### The effective electron mass of crystals that contain aluminium and the search for a wanted value

Which of 10 crystals that contain aluminium has an effective electron mass of 0.35 mₑ, within 0.01 mₑ? To answer this, PBE calculations are run in the unnamed plane-wave code on one candidate after another.

The following table collects the band gap of every candidate, taken from earlier calculations.

| candidate | structure | band gap (eV) |
|---|---|---|
| Al6Sb3AsP2 | Cm | 0.376 |
| YAlIn2N4 | Cmmm | 0.316 |
| Sc3AlInN5 | R3m | 0.927 |
| TaNbAl2N4O2 | P1 | 2.866 |
| AlCuSe2 | I-42d | 0.842 |
| CrAlCdS4 | Imma | 1.069 |
| Al5GaN6 | P31m | 3.606 |
| CaAl2Ga2O7 | P-1 | 3.205 |
| MgHfAl2O6 | P4/mmm | 2.125 |
| Al3GaIn2P6 | P3m1 | 1.135 |

Earlier results for crystals that contain aluminium indicate that a larger band gap mostly goes together with a larger effective electron mass. The choice of candidates was based on this. The first candidate is Al3GaIn2P6, and its effective electron mass comes out as 0.15 mₑ. Since the result lies below the target, the next candidate should have a larger band gap. This is MgHfAl2O6, with 2.125 eV, and its calculation gives 0.35 mₑ. This value meets the target within the tolerance, so this crystal is the one being looked for.